Searching among films that contain indium for a prescribed surface energy

Among 12 films that contain indium, a crystal with a surface energy of 0.222 J/m² within 0.050 J/m² is sought. The candidates are calculated one after another with PBEsol in VASP. For each candidate, the mean nearest-neighbour distance obtained in earlier calculations is given in the table below.

```
candidate	crystal structure	film	mean nearest-neighbour distance (Å)
InN(110)	rock salt	9.8 Å	2.246
GaIn3N4(010)	Cm	8.6 Å	2.015
Ga2InSb3(11-20)	P3m1	4.4 Å	2.642
AlIn4As5(11-20)	R3m	8.5 Å	2.568
GaIn4As3P2(11-20)	R3m	4.2 Å	2.484
In2O3(001)	C2/m	19.8 Å	2.115
SrIn2P2(11-20)	P6_3/mmc	6.1 Å	2.600
In5Sb2As3(100)	I-4m2	4.4 Å	2.652
KInS2(11-20)	R-3m	3.9 Å	2.658
ScInO3(100)	C2/m	17.2 Å	2.049
InAuSb2(11-20)	P3m1	8.6 Å	2.689
In3AuSn(010)	Cm	3.5 Å	2.894
```

In earlier results for films that contain indium, crystals with a larger mean nearest-neighbour distance were mostly found to have a lower surface energy, and this was taken into account in choosing the next candidate. The first candidate is AlIn4As5(11-20), for which a surface energy of 0.552 J/m² is obtained. To lower the result, a crystal with a larger mean nearest-neighbour distance is selected: InAuSb2(11-20) (2.689 Å). Its calculation yields 0.194 J/m². This crystal meets the target within the tolerance and is thus the one being looked for.